We want to find the pressure at which TaNb2VO10 (Pm) has a lattice parameter c of 12.4102 Å, within 0.0100 Å. To find it, we use calculations with PET-MAD-S 1.6, carried out in UPET. Calculations are available only at the following settings: 0, 4, 8 and 12 GPa.

Our starting point is 8 GPa, which gives 12.4800 Å. The value so far is too high. Since pressure usually shortens the lattice parameters, the next setting should lie on the side this indicates, so we try 12 GPa. It gives 12.4086 Å.

The result lies within the tolerance, so no further runs are needed. If we interpolate between the runs, exactly 12.4102 Å corresponds to about 11.91 GPa.